Which of 11 films with (111) faces has a surface energy of 1.834 J/m² within 0.070 J/m² is determined by SevenNet-0 calculations in SevenNet 0.13.0, one candidate at a time.

The mean nearest-neighbour distance of each candidate is known from earlier calculations:

| candidate | crystal structure | film | mean nearest-neighbour distance (Å) |
|---|---|---|---|
| LaIn3(111) | Cu3Au type | 5.5 Å | 3.2289 |
| Ir(111) | fcc | 15.5 Å | 2.6926 |
| AlPt3(111) | Cu3Au type | 4.5 Å | 2.5983 |
| Cu3Au(111) | Cu3Au type | 4.3 Å | 2.5853 |
| FePd3(111) | Cu3Au type | 6.6 Å | 2.6654 |
| NiMo3(111) | Cu3Au type | 4.4 Å | 2.5829 |
| W(111) | bcc | 3.6 Å | 2.3589 |
| SrBi3(111) | Cu3Au type | 5.8 Å | 3.3794 |
| BaF2(111) | fluorite | 14.5 Å | 2.6898 |
| La3In(111) | Cu3Au type | 11.7 Å | 3.4673 |
| Mg2Sn(111) | antifluorite | 15.7 Å | 2.9123 |

The choice is guided by earlier results for films with (111) faces: where the mean nearest-neighbour distance is larger, the surface energy is mostly lower. The first candidate is Cu3Au(111), with a surface energy of 1.032 J/m². The value is below the target. A candidate with a smaller mean nearest-neighbour distance, W(111) at 2.3589 Å, gives 4.813 J/m². By a straight line through the two latest results, the target lies near a mean nearest-neighbour distance of 2.5373 Å. NiMo3(111), at 2.5829 Å, is nearest and gives 2.037 J/m². After three runs, the search ends without a match. The results so far and the rule guiding the search place the wanted mean nearest-neighbour distance between 2.5829 Å and 2.5853 Å, and no untried candidate falls in that range. The closest result was that of NiMo3(111), at 2.037 J/m².